ZnTe (zinc blende): finding the share of Te replaced by Se that gives a chosen mean nearest-neighbour distance

At what share of Te replaced by Se does the mean nearest-neighbour distance of ZnTe (zinc blende) reach 2.6273 Å, within 0.0090 Å? Calculations with PBEsol in the unnamed plane-wave code answer this question. The settings open to calculation are 0, 25, 50, 75 and 100 %.

The search starts at 25 %, where the value is 2.5335 Å. This is too low. One run does not show which way to go, so a second run follows at 50 %. It gives 2.5051 Å.

The direction was wrong, so the search reverses. The run at 0 % gives 2.6266 Å. With this result the target is met within the tolerance. In total the search took three runs.